At what thickness of a film with (110) faces does the work function of TiNiCu (I4mm) reach 4.44 eV, to within 0.01 eV? This question is addressed here by calculations with PBE in VASP. The set of settings at which calculations were possible is limited to 4.4, 6.6, 8.9 and 11.1 Å.

At 11.1 Å, the initial run yields 4.51 eV.

A value that is too high at an extreme setting leaves only one direction open. Accordingly, 6.6 Å was examined next, and it gave 4.44 eV.

Since this agrees with the target of 4.44 eV to within the tolerance, the search concludes after two runs.